Among 11 films with (001) faces that contain silicon, we seek one with a work function of 4.3 eV within 0.1 eV. The calculations use LDA as implemented in VASP 6.6.1, one candidate at a time.

The following table lists the mean nearest-neighbour distance of every candidate from earlier calculations.

```
candidate,crystal structure,film,mean nearest-neighbour distance (Å)
WMo2Si6(001),C222,6.5 Å,2.5105
NiSi(001),Pnma,13.7 Å,2.2435
TiSi(001),Pnma,12.3 Å,2.4358
WSi2(001),I4/mmm,7.8 Å,2.5356
Ni2SiGe(001),P2_1,4.6 Å,2.3080
PdSi(001),Pnma,9.1 Å,2.4019
TiSiGe(001),C2/c,10.7 Å,2.5282
Ti2Al3Si(001),–,"12 Å, Si at the surface",2.6942
ZrTiSi4(001),–,"8 Å, Zr at the surface",2.5360
MnSi(001),P2_13,8.9 Å,2.2917
Co3Ni2Si10(001),C2/m,8.0 Å,2.2736
```

Previous results on films with (001) faces that contain silicon indicate that the work function is mostly smaller where the mean nearest-neighbour distance is larger. The search relies on this trend.

We compute MnSi(001) first and obtain 4.6 eV.

Since the value is above the target, we try PdSi(001), with a larger mean nearest-neighbour distance of 2.4019 Å. This gives 4.9 eV.

PdSi(001) does not follow the trend. Its result moves away from the target, so the mean nearest-neighbour distance is not the sole guide. The search goes on. Since the value is above the target, we try ZrTiSi4(001), with a larger mean nearest-neighbour distance of 2.5360 Å. This gives 3.7 eV.

A linear estimate from the last two results suggests a mean nearest-neighbour distance near 2.4689 Å. The closest remaining candidate is TiSi(001), with 2.4358 Å. Its result is 4.3 eV.

This crystal is therefore the one sought, and the search ends.